Calculations with PBEsol, performed in GPAW, were used to establish at which share of Te replaced by Se the formation energy of LiZnPTe4 (I-4) came to -0.2562 eV/atom within a tolerance of 0.0100 eV/atom. No settings other than 0, 25, 50, 75 and 100 % could be used for the runs.

Starting at 0 %, the calculation gave a value of -0.1832 eV/atom.

Because the opening run sat at an extreme of the range and its result exceeded the target, the search continued from the one side left open. Setting 25 % was tried next and yielded -0.2591 eV/atom.

This value satisfied the tolerance set for the target, and the search finished after two runs in total.

Interpolating between the runs, the setting for precisely -0.2562 eV/atom was estimated at about 24.0 %.